## A crystal with a chosen Young's modulus among crystals that contain tin

The task is to find which of 13 crystals that contain tin has a Young's modulus of 45 GPa, within 5 GPa. The Young's modulus is calculated for one candidate at a time, with PET-OMat-S in UPET 0.3.1. The formation energy of every candidate is known from earlier calculations. It is listed below.

| candidate | structure | formation energy (eV/atom) |
|---|---|---|
| MgSn2Se2S | P-3m1 | -0.672 |
| VSi5SnC5 | Cm | 0.203 |
| Co3Mo3Si2Sn2 | Pm | -0.083 |
| Ca2SnPCl3 | P4/mmm | -1.644 |
| Si5Sn | P31m | 0.093 |
| Sr4Sn2BiSbP4 | I4mm | -0.715 |
| Ni2CuAu3Sn2 | Amm2 | -0.009 |
| MgSnN2 | P-4m2 | -0.385 |
| TiSn3Te4S4 | R3m | -0.414 |
| CoAuSn2 | P3m1 | -0.123 |
| MnCuAgSnSe4 | I-4 | -0.319 |
| Si5Sn2C | Pm | 0.317 |
| Cu5AuSn2 | Amm2 | -0.009 |

Earlier results cover crystals that contain tin. In them, a higher Young's modulus usually accompanies a higher formation energy. That trend guides which candidate comes next. MgSn2Se2S is calculated first. Its Young's modulus is 67 GPa. The result is too high. Next comes Sr4Sn2BiSbP4, with a lower formation energy of -0.715 eV/atom. Its value is 52 GPa. This lies above the target. The search moves to a lower formation energy. The candidate is Ca2SnPCl3 (-1.644 eV/atom), and it gives 48 GPa. The match is found. The search ends here, after three runs.